Screening of crystals that contain lanthanum for a target elastic constant C13

Among 13 crystals that contain lanthanum, a crystal with an elastic constant C13 of 102.4 GPa, within 3.0 GPa, was sought. The elastic constant C13 was calculated for one candidate at a time with MACE-MPA-0 in MACE.

Earlier calculations give the following values of the volume per atom for the candidates.

\begin{tabular}{lr}
\hline
candidate & volume per atom (Å³) \\
\hline
LaIn6 (P4/nbm) & 27.903 \\
LaAl3O6 (P3m1) & 12.101 \\
La2VAlO6 (P4/mmm) & 11.732 \\
KLaCr2O6 (P4/mmm) & 11.886 \\
LaBiTeO2 (I4mm) & 21.602 \\
LaCr2BO6 (R32) & 11.104 \\
La2TiSnO6 (R-3) & 14.756 \\
La4ZrHf2O12 (R-3) & 13.899 \\
LaZnPt2 (P6\_3/mmc) & 19.351 \\
La2MgGeO6 (P4/mmm) & 11.931 \\
La4Hf3O12 (R-3) & 13.781 \\
LaYCu2Sb4 (P4mm) & 24.173 \\
LaTiSeO2 (P4/mmm) & 16.098 \\
\hline
\end{tabular}

The choice of candidates relied on earlier results for crystals that contain lanthanum, in which the elastic constant C13 is mostly lower where the volume per atom is larger.

1. For La4Hf3O12, the first candidate, the calculated elastic constant C13 is 92.2 GPa.
2. To raise the result, a candidate with a smaller volume per atom was selected: KLaCr2O6, with 11.886 Å³. It gives 101.0 GPa.

This crystal is the one sought, and the search ends after two runs.